**Strain along [010] under uniaxial stress as a control on the band gap of Sn4Se3S5 (Cm)**

At which strain along [010] under uniaxial stress does the band gap of Sn4Se3S5 (Cm) reach 1.044 eV, within 0.020 eV? I answer this question with calculations using HSE06@PBE in GPAW 26.7.0. Before these calculations, I relaxed the structures with a different method, PBEsol. Calculations are available only at the following settings: -3.6, -2.4, -1.2 and 0 %.

The run at −3.6 %, with which I began, gives 0.899 eV. I began at one end of the range of settings, and the result there was too low. All remaining candidates lie on the opposite side, so the second run uses −1.2 %. It gives 1.148 eV. From the last two runs, a linear estimate puts the target at roughly −2.2 %. At −2.4 %, the nearest available setting, the result is 1.032 eV. With this result inside the tolerance, no further runs are needed. The search took three runs.